## Search over thickness of a film with (110) faces for a target minimum direct gap of HfSiO4 (I4_1/amd)

The aim was to find the thickness of a film with (110) faces that brings the minimum direct gap of HfSiO4 (I4_1/amd) to 4.858 eV, within 0.030 eV. I calculated it with r2SCAN+D3(BJ)-ATM in the unnamed plane-wave code. I can only run the calculation at the following settings: 4.7, 7, 9.3 and 11.6 Å.

A first calculation at 9.3 Å gives 5.080 eV. Since the result is too high and one run cannot show the direction, I ran a second calculation at 7 Å. The result is 4.875 eV. The result meets the target of 4.858 eV within the tolerance, so the search ends after two runs.